Objective: a maximum atomic spin moment of 3.72 μB ± 0.10 μB among 12 crystals of the Cu3Au type. Method: r2SCAN in VASP, one candidate per run. The candidates and their mean nearest-neighbour distances, as obtained in earlier calculations, are listed here.

```
candidate	mean nearest-neighbour distance (Å)
MnAg3	2.89
V3Zn	2.67
Mn3Si	2.61
FeAu3	2.86
Co3Mo	2.52
Mn3Sn	2.87
HfCo3	2.61
ScNi3	2.60
CrAl3	2.75
VPt3	2.76
Fe3As	2.62
AlFe3	2.57
```

For crystals of the Cu3Au type, earlier results link a larger mean nearest-neighbour distance to a mostly larger maximum atomic spin moment. The next candidate is chosen on that basis. HfCo3 is calculated first and gives 1.16 μB. The value falls short of the target. Next is Mn3Sn, which has a larger mean nearest-neighbour distance (2.87 Å). Result: 3.74 μB. The value agrees with 3.72 μB within tolerance, which identifies this crystal as the one being searched for.